Minimum direct gap of BaTeF6 (Fdd2) as a function of strain along [010] under uniaxial stress

Sought: the strain along [010] under uniaxial stress that gives BaTeF6 (Fdd2) a minimum direct gap of 5.10 eV ± 0.01 eV. Method: PBEsol. Program: VASP. Calculations are available only at -2, -1, 0, +1 and +2 %.

An initial calculation at +2 % gives 5.20 eV. The value from the first run, taken at the outermost setting, was too high. This left one side of the range open, and +1 % was tried next, with the result 5.18 eV.

A straight line through the last two results puts the target near -3.0 %. At -2 %, the nearest setting available, the value is 5.10 eV. This is within the tolerance of the target, and the search ends.